### Search over biaxial strain in the (001) plane for the density of FeNi3 (Cu3Au type)

For FeNi3 (Cu3Au type), the biaxial strain in the (001) plane giving a density of 8.75 g/cm³, within 0.01 g/cm³, was sought. The runs used EAM in LAMMPS 22 Jul 2025. Runs were available for -1.2, 0, +1.2 and +2.4 %, and only for these.

A first run was made at 0 %. It gave 8.67 g/cm³. -1.2 % was run next and gave 8.75 g/cm³. It lay on the side indicated by physics, since stretching a crystal usually lowers its density and the value so far had been too low. The result lay within the tolerance of the target, so no further runs were made.